## The pressure needed for a chosen lattice parameter a in CdCu2SnO4 (I4mm)

For CdCu2SnO4 (I4mm), which pressure brings the lattice parameter a to 5.548 Å, within 0.009 Å? We calculate it with rev-vdW-DF2, using VASP. The available runs are at 0, 5, 10 and 15 GPa only.

The first run, at 0 GPa, gives 5.566 Å. The value so far is too high. Since pressure usually shortens the lattice parameters, the next setting to try is 5 GPa, and it gives 5.523 Å. Between 0 GPa and 5 GPa, which are neighbours, the result passes through 5.548 Å. Still, neither run is within the tolerance. We report 0 GPa as the closest, at 5.566 Å. A straight line between the two points gives about 2.1 GPa for the target.